**Choosing the biaxial strain in the (001) plane that gives Zr2HfSnS8 (C2/m) a wanted mean nearest-neighbour distance**

The question here is at which biaxial strain in the (001) plane the mean nearest-neighbour distance of Zr2HfSnS8 (C2/m) reaches 2.582 Å, within 0.002 Å, and we answer it with PBE calculations in GPAW. We're limited here, because the only settings available for a run are -3, -1.5, 0, +1.5 and +3 %.

Our opening run at 0 % yields 2.573 Å.

What we have so far is too low. Physics helps here: stretching a crystal usually moves its atoms apart. Following that, the next setting is +1.5 %, and it gives 2.581 Å.

So we have hit the target of 2.582 Å within the tolerance, and it took two runs in total.